**Tuning the volume per atom of BP (zinc blende) by strain along [111] under uniaxial stress**

Calculations with PBE+D3 in SIESTA 5.4.2 were used to determine the strain along [111] under uniaxial stress for which BP (zinc blende) reaches a volume per atom of 11.739 Å³, within 0.007 Å³. The available runs are restricted to -1.5, -1, -0.5 and 0 %, and intermediate settings were not computed.

Starting at 0 %, we obtain 11.786 Å³.

Given that stretching a crystal usually gives it more volume, a value that is too high points toward -0.5 %, and the run there gave 11.737 Å³.

The target, 11.739 Å³, is thus reached within the tolerance after two runs, and the search ends.